Among 9 films with (001) faces that contain silicon, a crystal with a density of states near the Fermi level of 0.39 states/eV per atom, within 0.02 states/eV per atom, is sought. The candidates are calculated individually with LDA in SIESTA.

The mean nearest-neighbour distance of each candidate is known from earlier calculations and is listed below.

<table>
<tr><th>candidate</th><th>crystal structure</th><th>film</th><th>mean nearest-neighbour distance (Å)</th></tr>
<tr><td>Zr2NiSi(001)</td><td>–</td><td>8 Å, Si at the surface</td><td>2.5167</td></tr>
<tr><td>NiSi(001)</td><td>P2_13</td><td>9.0 Å</td><td>2.2930</td></tr>
<tr><td>Ti3Si2Ge10(001)</td><td>–</td><td>11 Å, Si at the surface</td><td>2.5615</td></tr>
<tr><td>Ni3PdSi4(001)</td><td>–</td><td>11 Å, Pd at the surface</td><td>2.2666</td></tr>
<tr><td>PdSi(001)</td><td>Pnma</td><td>12.2 Å</td><td>2.4063</td></tr>
<tr><td>Hf3NiPd3Si2(001)</td><td>–</td><td>11 Å, Ni at the surface</td><td>2.4724</td></tr>
<tr><td>TiSi2(001)</td><td>Fddd</td><td>6.4 Å</td><td>2.5193</td></tr>
<tr><td>Ni3PtSi4(001)</td><td>–</td><td>11 Å, Pt at the surface</td><td>2.2695</td></tr>
<tr><td>Hf3Pd3Si2Pb(001)</td><td>–</td><td>11 Å, Pb at the surface</td><td>2.5493</td></tr>
</table>

For films with (001) faces that contain silicon, previous results indicate that the density of states near the Fermi level is mostly higher where the mean nearest-neighbour distance is larger. The choice of candidates is guided accordingly. Ni3PdSi4(001) is calculated first. Its density of states near the Fermi level is 0.32 states/eV per atom. The value lies below the target. Moving to a larger mean nearest-neighbour distance, the next choice is NiSi(001) (mean nearest-neighbour distance: 2.2930 Å), with the result 0.31 states/eV per atom. Against expectation, NiSi(001) gives a value further from the target. Mean nearest-neighbour distance evidently does not decide the outcome alone, and the search proceeds. Being too low, the last result points to a larger mean nearest-neighbour distance. Hf3NiPd3Si2(001), with 2.4724 Å, is calculated next and gives 0.72 states/eV per atom. The value lies above the target. Moving to a smaller mean nearest-neighbour distance, the next choice is PdSi(001) (mean nearest-neighbour distance: 2.4063 Å), with the result 0.40 states/eV per atom. With this result inside the tolerance, the crystal is identified and the search stops.